# Finding the strain along [100] under uniaxial stress at which CaSO4 (Cmcm) reaches a target band gap

The task is to find the strain along [100] under uniaxial stress at which CaSO4 (Cmcm) has a band gap of 6.972 eV, to within 0.005 eV. Each run uses r2SCAN in VASP. Runs can only be done at -1.6, -0.8, 0, +0.8 and +1.6 %. Nothing in between is available.

The search begins at +0.8 %, with a result of 6.898 eV. With the value too low and no trend from one run, the next calculation at +1.6 % gives 6.871 eV.

Joining the last two results by a straight line gives about −1.39 % for the target. At −1.6 %, the nearest setting, the result is 6.972 eV. This meets the tolerance, which ends the search after three runs.

Below, the runs discussed above are listed in the sequence in which they were performed.

| strain (%) | band gap (eV) |
|---|---|
| 0.8 | 6.898 |
| 1.6 | 6.871 |
| −1.6 | 6.972 |